Calculations with PBEsol in GPAW were run to find the share of B replaced by Al that brings the ionisation energy of BP (single layer) to 5.285 eV, within 0.009 eV. For this search, the permitted settings are 0, 25, 50, 75 and 100 % and no others.

A first run at 0 % results in 5.161 eV.

A value that is too low, from a first run at an extreme setting, leaves settings on one side only. Next in line was 25 %, which gave 5.268 eV.

Right direction, not far enough. Going further, to 75 %, gives 5.356 eV.

The results at 25 % and 75 % lie on either side of the target. The run at 50 % in between yields 5.311 eV.

Here no available setting meets the tolerance. The target of 5.285 eV falls between the results for the adjacent settings 25 % and 50 %. The closest result is 5.268 eV, from 25 %. On a straight line between the two, the target would lie at about 35 %.